For MgSnO3 (R-3), we look for the thickness of a film with (0001) faces that brings the electron affinity to 2.59 eV, within 0.04 eV. Each setting is calculated with PBE, using Quantum ESPRESSO. The available settings are 4.8, 9.5, 14.3 and 19 Å. Runs at other values are not possible.

Run 1 is at 19 Å. It gives 3.40 eV. Next run: 14.3 Å, which gives 3.32 eV. It was chosen because the first run used a setting at one end of the range and gave too high a value, so all remaining candidates lie on one side. That moved toward the target without reaching it. Going further, to 9.5 Å, gives 3.19 eV. The last step went the right way but not far enough, so the next run is at 4.8 Å, further on. It gives 2.59 eV. That is close enough to the target 2.59 eV, and the search ends after four runs.